The question is at which biaxial strain in the (0001) plane the minimum direct gap of PbSbAsO6 (P312) reaches 3.310 eV, within 0.030 eV. I answered it with calculations using GLLB-SC in GPAW. All calculations start from structures already relaxed with PBE. Keep in mind that calculations could only be done for -1, 0, +1 and +2 %.

A first run at 0 % yields 3.733 eV.

To see which way to go from a value that is too high, a second run at +1 % is needed. It gives 3.521 eV.

From a linear estimate through the last two runs, the target should be near +2.0 %. The closest available setting, +2 %, gives 3.300 eV.

That is within tolerance of the target, so the search stops here.